Selection of a crystal with a required minimum direct gap from crystals that contain gallium

This entry records the search for a crystal, among 10 crystals that contain gallium, with a minimum direct gap of 2.13 eV, within 0.09 eV. The minimum direct gap is calculated with PBE+D3(BJ) in Quantum ESPRESSO, one candidate at a time. The mean atomic mass of each candidate is already known and is listed below.

```
candidate    structure  mean atomic mass (u)
Ca3Ga2Cl2O5     I4/mmm                 34.21
GaIn3Se4          P3m1                 91.26
Mg3Ga2Cl2O5     I4/mmm                 30.27
GaIn3TeSe3        P3m1                 97.34
AlGa5N6          P-6m2                 38.30
Sr3Ga2Cl2O5     I4/mmm                 46.10
AlGaSbAs          P3m1                 73.35
Ga2SeS           P-3m1                 62.62
GaCuTe2          I-42d                 97.12
GaB3PN3           P3m1                 21.89
```

Previous results for crystals that contain gallium suggest that the minimum direct gap is mostly smaller when the mean atomic mass is higher, and the candidates are chosen accordingly. For the first candidate, Ga2SeS, the calculation yields 1.19 eV. This lies below the target. With its lower mean atomic mass of 38.30 u, AlGa5N6 is calculated next and gives 1.72 eV. With the value too low, Mg3Ga2Cl2O5 is chosen next for its lower mean atomic mass of 30.27 u. The calculation returns 2.17 eV. This crystal therefore meets the target of 2.13 eV within the tolerance and is the one sought.